Tuning the volume per atom of Al2PN (R3m) by strain along [1-100] under uniaxial stress

For Al2PN (R3m), the strain along [1-100] under uniaxial stress is adjusted until the calculated volume per atom lies within 0.01 Å³ of 15.16 Å³. All runs use MACE-MPA-0 in MACE. The set of permitted settings is restricted to -3, -2, -1 and 0 %.

Run 1: at -1 %, result 15.09 Å³.

The setting 0 % is chosen next, since the value so far is too low and stretching a crystal usually gives it more volume. The calculation at 0 % gives 15.16 Å³. The deviation from 15.16 Å³ is within the tolerance. The search is complete after two runs.